**On the dependence of the volume per atom of Ga5Sb4As (Cm) on share of Ga replaced by Al**

The question taken up next concerns Ga5Sb4As (Cm): which share of Ga replaced by Al gives it a volume per atom of 27.545 Å³, to within 0.030 Å³? It is settled by calculations with r2SCAN in VASP 6.6.1. Calculations are available at 0, 20, 60, 80 and 100 % and at no other settings.

The search opens with a run at 100 %, which gives 28.102 Å³. The first run was placed at one end of the range of settings, and its result came out too high. Only settings on one side are left to try, so the search moves to 60 %, which gives 27.925 Å³. Moving the same way as before, but further, the next run at 20 % gives 27.706 Å³. The change was right in direction but too small. A run at 0 %, further along, yields 27.553 Å³. With this result inside the tolerance, the search stops here, having taken four runs.